This search looks among 14 crystals of three elements for a minimum direct gap of 3.23 eV, within 0.20 eV, calculating one candidate at a time with GLLB-SC in GPAW 26.7.0. All calculations start from structures relaxed with r2SCAN. For every candidate, the mean atomic mass is known in advance:

```
candidate         structure  mean atomic mass (u)
Sr2Cl2O                Cmmm                  52.4
Y3CF5                 P-62m                  41.5
SrCaTe2              P4/mmm                  95.7
BaMg2Sb2              P-3m1                  85.9
HfSi2O6                C222                  36.7
ZrHf3O8               P-4m2                  62.9
HfSi2N4              P2_1/m                  41.5
ScAlN2               Pca2_1                  25.0
Ga4SnSe7                 Pc                  79.2
KSnI3      cubic perovskite                 107.7
InAlN2               Pca2_1                  42.5
Rb2SnBr6              Fm-3m                  85.5
MgZn3O4                Amm2                  35.6
TaCuN2                 R-3m                  68.1
```

Among crystals of three elements, a higher mean atomic mass has mostly gone with a smaller minimum direct gap in earlier results. The search uses this as a guide.

For the first candidate, Y3CF5, the result is 2.80 eV. Too low. Next comes MgZn3O4, whose mean atomic mass is lower at 35.6 u, and it gives 3.04 eV. Here the result falls within the tolerance, identifying this crystal as the one looked for.